Runs with PET-OMat-S in UPET determine at which pressure the change in volume per atom of TaN (WC type) comes to −3.2 %, within 0.1 %. The available settings are limited to 3, 6, 9 and 12 GPa.

First run at 9 GPa: −2.5 %. This is too high, and one run does not show which way to go. A second run at 3 GPa gives −0.9 %. The last two runs, joined by a straight line, put the target at about 11.6 GPa. The run at 12 GPa, nearest available, gives −3.3 %. This meets the target within the tolerance. The search ends after three runs.